### Screening crystals of space group P4/mmm that contain platinum for a specified volume per atom

The aim is to find, among 10 crystals of space group P4/mmm that contain platinum, one with a volume per atom of 12.546 Å³, within 0.100 Å³. Candidates are calculated one by one with PBEsol in the unnamed code. The mean atomic mass of each candidate is already known and is listed below.

| candidate | mean atomic mass (u) |
|---|---|
| Pt2WMo | 167 |
| Ti2PtRh | 98 |
| FePt | 125 |
| Sc2PtIr | 119 |
| FeNi2Pt | 92 |
| Ag2PtIr | 151 |
| NiCu2Pt | 95 |
| NbPtRu2 | 123 |
| Al3Ni2Pt | 66 |
| Fe6AuPt | 91 |

Trend from earlier results, limited to crystals of space group P4/mmm that contain platinum: higher mean atomic mass, mostly larger volume per atom. Candidates are picked accordingly.

First calculated: FePt, at 13.418 Å³.

The result exceeds the target. Next is a crystal with a lower mean atomic mass, Ti2PtRh (98 u), which gives 14.941 Å³.

Ti2PtRh does not follow the rule of thumb: its result moved away from the target. Other factors besides mean atomic mass play a part. To bring the value down, Al3Ni2Pt is taken next, with a lower mean atomic mass of 66 u. It gives 12.607 Å³.

This is the crystal sought, and the search ends.